**Si5GeP8 (Pm): density against biaxial strain in the (010) plane**

We search for the biaxial strain in the (010) plane that brings the density of Si5GeP8 (Pm) to 2.677 g/cm³. The tolerance is 0.010 g/cm³. All runs use SevenNet-0 in SevenNet. The runs are limited to -3, -1.5, 0, +1.5 and +3 %.

The first run, at 0 %, gives 2.572 g/cm³. The value so far is too low. We know that stretching a crystal usually lowers its density. This points to −1.5 % as the next setting. It gives 2.627 g/cm³. A straight line through the last two runs reaches the target at about −2.9 %. The nearest available setting is −3 %. It gives 2.682 g/cm³. The result lies within the tolerance. No further runs are needed.